Target: a minimum direct gap of 1.049 eV for SnSe2 (CdI2 type), within 0.010 eV, to be reached by adjusting the number of layers. Runs use LDA in PySCF 2.15.1. Relaxation was done separately, with PBE+D3(BJ), ahead of these calculations. Calculations are available at 1, 2, 3 and 4 layers and at no other settings.

First run at 3 layers gives 0.858 eV. Too low. With one point the direction is unknown, so the next run is at 2 layers, giving 0.860 eV.

Not far enough yet. The next run, further along at 1 layer, gives 1.051 eV. This is within the tolerance, so the search ends.